### Shear modulus as a selection criterion for crystals that contain yttrium

This entry seeks a crystal with a shear modulus of 32.92 GPa, within 3.00 GPa, among 10 crystals that contain yttrium. Each candidate is calculated in turn with SevenNet-0, using SevenNet. Values of the mean nearest-neighbour distance from earlier calculations are given for each candidate in the table below.

```
candidate     structure  mean nearest-neighbour distance (Å)
YScInN3            I4mm                                2.296
Y2S3              P-3m1                                2.720
YTiAl2O6          P-3m1                                1.933
Y2TaNbO8             C2                                1.979
Y4Br3ClO4          I4mm                                2.550
LaLuY2O6           P3m1                                2.308
YSc2Ga2N5          Immm                                2.195
Y2HfGeO7             Cm                                1.926
YNbO4              C2/c                                1.979
YNiSb      half-Heusler                                2.756
```

In earlier results for crystals that contain yttrium, those with a larger mean nearest-neighbour distance have mostly shown a lower shear modulus. The search makes use of this.

YScInN3 is taken first. Its shear modulus is 87.92 GPa.

The value lies above the target, so YNiSb, whose mean nearest-neighbour distance of 2.756 Å is larger, is calculated next, giving 32.39 GPa.

As the value meets the target of 32.92 GPa within the tolerance, the search ends with this crystal.